We searched among 9 crystals of space group I4/mmm for one with a transverse speed of sound of 5.15 km/s, within 0.20 km/s, calculating the transverse speed of sound of one candidate at a time with PET-OMAD-S in UPET. Earlier calculations had given the mean nearest-neighbour distance for every candidate. These values are collected in the following table.

| candidate | mean nearest-neighbour distance (Å) |
|---|---|
| TlNi2S2 | 2.4252 |
| V2Sn | 2.6306 |
| Sc4GaN5 | 2.1734 |
| AlAg8 | 2.8222 |
| Sc4AlN5 | 2.1356 |
| Te5Se3 | 2.9690 |
| KCu2Se2 | 2.6204 |
| Sc4InN5 | 2.2146 |
| Bi2TeO2 | 2.5479 |

Earlier data on crystals of space group I4/mmm showed a larger mean nearest-neighbour distance mostly paired with a lower transverse speed of sound. The next candidate was chosen with this in mind.

For the first candidate, AlAg8, the calculation gave 1.96 km/s. Since the value was below the target, the search moved to a smaller mean nearest-neighbour distance with TlNi2S2, at 2.4252 Å, which gave 1.31 km/s. The result for TlNi2S2 moved away from the target, against the rule of thumb, so mean nearest-neighbour distance was not all that counted. The search went on. Since the value was below the target, the search moved to a smaller mean nearest-neighbour distance with Sc4AlN5, at 2.1356 Å, which gave 6.20 km/s. From the last two results, a linear estimate gave a mean nearest-neighbour distance of about 2.1978 Å. Of those not yet calculated, Sc4InN5 was nearest at 2.2146 Å. It gave 5.07 km/s. This crystal met the target within the tolerance, and the search ended after four runs.